At what biaxial strain in the (0001) plane does WMo2Te2Se2S2 (P3m1) reach a mean nearest-neighbour distance of 2.539 Å, within 0.001 Å? I worked it out with r2SCAN+D3(BJ) calculations in the unnamed plane-wave code. Keep in mind that I can only compute at -3, -2, -1 and 0 %.

First I tried 0 %. That gives 2.552 Å.

The result so far is too high, and stretching a crystal usually moves its atoms apart. That points to -2 %, and the run there gave 2.539 Å.

That meets the target within the tolerance, after two runs.